Using PBE+D3(BJ) in CP2K 2026.2, candidates from 10 crystals of four elements are calculated one after another to find a minimum direct gap of 0.99 eV, within 0.10 eV. The crystal structures had been relaxed with PBE before these calculations. Each candidate's mean atomic mass, known beforehand, appears in the table below.

| candidate | mean atomic mass (u) |
|---|---|
| Cd8Te3SeS4 (P3m1) | 93.08 |
| LaLuAl2O6 (Pmma) | 46.38 |
| MgZn2Cd3O6 (Cm) | 49.02 |
| Al2GaInSb4 (P-4m2) | 90.69 |
| Al2Ga2InAs5 (Cm) | 68.28 |
| Al2Ga3As3P2 (R3m) | 54.98 |
| AlGaCu2Te4 (I-4) | 91.77 |
| Na7LiB4O10 (P1) | 16.87 |
| AlGaIn2P4 (Pm) | 56.28 |
| AlGaIn2N4 (Pm) | 47.80 |

Among crystals of four elements, a higher mean atomic mass has mostly gone with a smaller minimum direct gap in earlier results. The choice of candidates follows this trend.

1. A first calculation, for Al2Ga2InAs5, yields a minimum direct gap of 0.49 eV.
2. This is too low, so a crystal with a lower mean atomic mass is next: AlGaIn2P4, with 56.28 u. It gives 1.04 eV.

Thus the crystal being looked for is found after two runs.